Question: which of 14 crystals of space group P3m1 has a maximum zone-centre phonon frequency without LO shift of 439 cm⁻¹, within 20 cm⁻¹? The maximum zone-centre phonon frequency without LO shift is calculated with SevenNet-l3i5 in SevenNet 0.13.0, one candidate at a time.

Earlier calculations give the following values of the bulk modulus for the candidates.

| candidate | bulk modulus (GPa) |
|---|---|
| ZrTi2Nb3N6 | 272.6 |
| TaNbVC3 | 310.9 |
| Hf3Ti3Si2C4 | 176.0 |
| Si8Ge3Sn | 74.5 |
| Al3AsPN | 81.0 |
| NbMo3CN3 | 343.5 |
| Al3NiPt | 152.6 |
| Hf3Al2W3C4 | 168.8 |
| ZrNbC | 150.0 |
| InCoAu2 | 126.3 |
| GaIn2Sb3 | 34.7 |
| Al5NiPt4 | 135.8 |
| ZnCdO2 | 109.8 |
| MgSnP2 | 49.1 |

Earlier results for crystals of space group P3m1 show that those with a higher bulk modulus mostly have a higher maximum zone-centre phonon frequency without LO shift. This guides the choice of candidates.

First, ZrTi2Nb3N6 is calculated, giving 587 cm⁻¹. The value is above the target. The next candidate, Hf3Ti3Si2C4, has a lower bulk modulus (176.0 GPa) and gives 635 cm⁻¹. The result for Hf3Ti3Si2C4 moved away from the target, against the rule of thumb. The bulk modulus is therefore not all that counts. The search continues. Since the result exceeds the target, the search turns to Si8Ge3Sn, whose bulk modulus is lower, at 74.5 GPa. Its result is 433 cm⁻¹. With a deviation from 439 cm⁻¹ inside the tolerance, this crystal is the one sought.